At which share of Al replaced by B does the maximum zone-centre vibration frequency of AlAs (zinc blende) come to 719.60 cm⁻¹, within 20.00 cm⁻¹? I answered this with calculations using PBEsol in VASP. Only 0, 25, 50, 75 and 100 % can be used as settings.

I started at 50 %, which gives 603.84 cm⁻¹. The value is too low. Since one run alone does not indicate the direction, I tried 25 % next and obtained 527.79 cm⁻¹. That moved the result away from the target, so the next run was on the other side, at 75 %. It yields 633.36 cm⁻¹. The change was in the right direction but too small. Going further, to 100 %, gives 728.44 cm⁻¹. This falls within the tolerance, which ends the search after four runs.